**The strain along [010] under uniaxial stress required for a prescribed density in Zr2TiTa5Si4 (Cmm2)**

The aim is to find the strain along [010] under uniaxial stress at which the density of Zr2TiTa5Si4 (Cmm2) equals 10.52 g/cm³ to within 0.01 g/cm³. I use PET-MAD-S 1.6 calculations carried out with UPET. I could only run calculations at -3, -2, -1 and 0 %, so the answer is restricted to these settings.

The initial run at 0 % gives a value of 10.35 g/cm³. At this point my result was too low. It is known that stretching a crystal usually lowers its density, so the next setting I chose was -1 %, and it yielded 10.41 g/cm³.

A straight line through the last two runs reaches the target at about -2.8 %. The nearest available setting is -3 %, which gives 10.52 g/cm³. This matches the target of 10.52 g/cm³ within the tolerance, so I stopped the search after three runs.